## Search among crystals of space group I4mm for a crystal with a given mean nearest-neighbour distance

Aim: a crystal among 13 crystals of space group I4mm with a mean nearest-neighbour distance of 1.91 Å, within 0.04 Å. Method: LDA in VASP, one candidate at a time. Known beforehand is the mean atomic mass of each candidate, as listed here:

| candidate | mean atomic mass (u) |
|---|---|
| LaMgAlO4 | 36 |
| Zr2Hf2TiN5 | 66 |
| TaNbO5 | 51 |
| TiTaNbC3 | 60 |
| HfTi2C2N | 52 |
| YBiTeO2 | 91 |
| In4BiSb3 | 129 |
| WMoO5 | 51 |
| BaVZnO4 | 45 |
| AlBiTeO2 | 79 |
| TaNbMoC3 | 68 |
| Cs2ZrI5Br | 119 |
| LaIrSi3 | 83 |

Earlier results for crystals of space group I4mm show that those with a higher mean atomic mass mostly have a larger mean nearest-neighbour distance. I use this to guide the choice of the next candidate.

1. My first calculation is for Cs2ZrI5Br. It gives 3.02 Å.
2. With the result above the target, I go to a lower mean atomic mass and calculate LaMgAlO4 (36 u). It gives 1.88 Å.

With this crystal the target is met, and I end the search after two runs.